Using rev-vdW-DF2 in Quantum ESPRESSO, we vary the biaxial strain in the (001) plane for Ge4Te2SeS (Pm) until its mean nearest-neighbour distance comes to 2.626 Å, within 0.001 Å. Only the settings -2.4, -1.6, -0.8 and 0 % are available for runs.

The first run, at 0 %, gives 2.629 Å. Because stretching a crystal usually moves its atoms apart, a value that is too high calls for -1.6 % next. This run gives 2.620 Å.

From the last two runs, a linear estimate places the target at about -0.53 %. At -0.8 %, the nearest available setting, we obtain 2.624 Å. The search stops without a setting that hits 2.626 Å within the tolerance. The results for the neighbouring settings -0.8 % and 0 % bracket the target, and -0.8 % is the closer of the two, at 2.624 Å. A linear estimate places the target at roughly -0.48 %.